In this example, runs with r2SCAN in VASP are made at different settings of biaxial strain in the (001) plane until the minimum direct gap of SiGeSn2O8 (Imm2) lies within 0.010 eV of 2.200 eV. The structures were not relaxed with the method used here but were obtained earlier with PBE. The setting can take only the values -3.6, -2.4, -1.2 and 0 %, and each run uses one of these.

We begin at 0 %, which yields 2.014 eV.

An extreme setting was used first, and the value it produced is below the target. Because no setting lies further out, the search proceeds inward to -2.4 %, which gives 2.197 eV. This is within the tolerance, so the search ends.